I looked for a crystal among 13 barium-doped crystals with a change in volume per atom of -1.37 % within 0.30 %, calculating one candidate at a time with PBEsol in GPAW.

For each candidate, the distance to the site's neighbours is known from previous calculations:

| candidate | crystal structure | defect | mean distance to neighbours (Å) |
|---|---|---|---|
| PbF2 | fluorite | Ba-doped, cell of 24 atoms | 2.6315 |
| Cs3RbF4 | Pm-3m | Ba-doped, cell of 32 atoms | 2.6121 |
| CsKH2F4 | I422 | Ba-doped, cell of 32 atoms | 2.6971 |
| CsFe2SiAs | I4mm | Ba-doped, cell of 25 atoms | 3.5712 |
| Sr | fcc | Ba-doped, cell of 27 atoms | 4.2168 |
| LaCeRu4 | F-43m | Ba-doped, cell of 24 atoms | 3.2646 |
| Sr3CaSe4 | Pm-3m | Ba-doped, cell of 32 atoms | 3.1475 |
| RbMgH3 | cubic perovskite | Ba-doped, cell of 40 atoms | 2.7843 |
| K2NaCl3 | P-3m1 | Ba-doped, cell of 24 atoms | 3.0604 |
| KMgH3 | cubic perovskite | Ba-doped, cell of 40 atoms | 2.7560 |
| Rb2SnBr6 | Fm-3m | Ba-doped, cell of 36 atoms | 3.5955 |
| CsRbNaScF6 | F-43m | Ba-doped, cell of 40 atoms | 2.8834 |
| SrSi2 | P4_132 | Ba-doped, cell of 48 atoms | 3.3032 |

For barium-doped crystals, earlier results show a smaller change in volume per atom mostly in those with a larger distance to the site's neighbours. The search follows this.

1. The search begins with Ba-doped KMgH3, whose change in volume per atom is 3.13 %.
2. Since the value is too high, the next choice is Ba-doped Rb2SnBr6, whose distance to the site's neighbours is larger at 3.5955 Å. The result is -1.48 %.

So this crystal is the one that was wanted, and no further candidates need to be checked.